**Searching over pressure for a target density in LuAuSn (P6_3mc)**

Our question: at what pressure does the density of LuAuSn (P6_3mc) reach 12.56 g/cm³, within 0.04 g/cm³? We answer it with PBEsol calculations in VASP. Runs are possible at 0, 1.5, 3, 4.5 and 6 GPa, and at no other setting.

We begin with a run at 0 GPa. It returns 12.34 g/cm³. So far the value is too low. Since pressure raises the density, the search moves to 3 GPa. That run gives 12.73 g/cm³. From a straight line through the last two results, we expect the target near 1.7 GPa. The nearest setting on offer is 1.5 GPa. There we get 12.54 g/cm³. The result lies within the tolerance. The search is over after three runs.